Among 11 crystals of two elements, which reaches a mean nearest-neighbour distance of 1.739 Å to within 0.050 Å? Calculations with UPET 0.3.1 at the PET-MAD-S 1.6+D3(BJ) level, one crystal at a time, decide it.

The mean atomic mass is already known for all candidates:

```
candidate           mean atomic mass (u)
CuBr (P6_3/mmc)                       72
InBr3 (C2/m)                          89
SrC2 (C2/m)                           37
BaCl2 (CdI2 type)                     69
ZnS (P6_3mc)                          49
InSb (zinc blende)                   118
GeC (zinc blende)                     42
HfO2 (P2_1/c)                         70
MgI2 (CdI2 type)                      93
CO2 (P6_222)                          15
GaAs (wurtzite)                       72
```

For crystals of two elements, earlier results mostly pair a higher mean atomic mass with a larger mean nearest-neighbour distance, and this guides the search. For ZnS, the first candidate, the result is 2.322 Å. Since the value is too high, we pick CO2 with its lower mean atomic mass (15 u) and obtain 1.383 Å. By a straight line through the last two results, the target lies at a mean atomic mass of about 28 u. The closest remaining crystal, SrC2 (37 u), gives 1.748 Å. That is within tolerance. This crystal is the one looked for, and the search ends.